Which of 12 crystals of three elements has a minimum direct gap of 3.1 eV, within 0.1 eV? This is found by calculations with r2SCAN in the unnamed plane-wave code, one candidate at a time. Relaxation of the structures was done beforehand, with PBEsol. Known values of mean atomic mass are given for all candidates in the following table.

```json
[
  {"candidate": "LuNbO4", "structure": "P-4m2", "mean atomic mass (u)": 55.3},
  {"candidate": "Ga4InAs5", "structure": "R3m", "mean atomic mass (u)": 76.8},
  {"candidate": "Li3SbO4", "structure": "I4/mmm", "mean atomic mass (u)": 25.8},
  {"candidate": "Hf2TiO6", "structure": "Immm", "mean atomic mass (u)": 55.6},
  {"candidate": "ScNbO4", "structure": "P2_1", "mean atomic mass (u)": 33.6},
  {"candidate": "Cs4P2S5", "structure": "Cm", "mean atomic mass (u)": 68.5},
  {"candidate": "Zn2SnO3", "structure": "Imm2", "mean atomic mass (u)": 49.6},
  {"candidate": "SnSiO4", "structure": "P2", "mean atomic mass (u)": 35.1},
  {"candidate": "Na2GeO2", "structure": "P2_12_12_1", "mean atomic mass (u)": 30.1},
  {"candidate": "MgGeN2", "structure": "R-3m", "mean atomic mass (u)": 31.2},
  {"candidate": "Bi4Te3Se3", "structure": "Pm", "mean atomic mass (u)": 145.6},
  {"candidate": "Zr3TiO8", "structure": "P2/m", "mean atomic mass (u)": 37.5}
]
```

Among crystals of three elements, a higher mean atomic mass has mostly been found together with a smaller minimum direct gap. The choice of candidates is guided by this.

For Zr3TiO8, taken first, a minimum direct gap of 2.8 eV is found. The result is too low. A lower mean atomic mass is therefore sought. Na2GeO2 is chosen (30.1 u), and it gives 3.1 eV. This crystal is accordingly the one looked for, and no further crystals are examined.